Adjusting pressure to set the change in volume per atom of Se2C (Pa-3)

The question is at which pressure the change in volume per atom of Se2C (Pa-3) equals −6.6 %, to within 0.7 %. It is answered by r2SCAN+rVV10 calculations carried out in VASP. Runs are available only at the following settings: 0.5, 1, 1.5 and 2 GPa.

First run: setting 2 GPa, result −14.1 %.

The first run used a setting at one end of the available range and gave a value below the target. Only settings on one side remain. The next run uses 1.5 GPa and gives −11.7 %.

From a linear estimate the target lies at about 0.44 GPa. At 0.5 GPa, the nearest available setting, the value is −5.2 %.

With the target between the values at 0.5 GPa and 1.5 GPa, the setting 1 GPa is tried. It gives −8.8 %.

No available setting meets the tolerance. The target of −6.6 % falls between the results for 0.5 GPa and 1 GPa, which are adjacent settings. Closest result: −5.2 %, with 0.5 GPa. A straight line between the two results gives the target at approximately 0.69 GPa.